Target: in-plane stress of TiPtGe (half-Heusler) at -1.54 GPa ± 0.30 GPa. Variable: biaxial strain in the (111) plane. Method PBE, program CP2K. Runs are available only at -1, -0.5, +0.5 and +1 %.

Start at -1 %. Result: -2.88 GPa. Because more stretching needs more tensile stress, a value that is too low calls for a step toward +0.5 %. Run at +0.5 %: 1.39 GPa. From a linear fit to the last two runs, target near -0.53 %. Closest setting -0.5 % gives -1.42 GPa. That meets the tolerance. No further runs needed.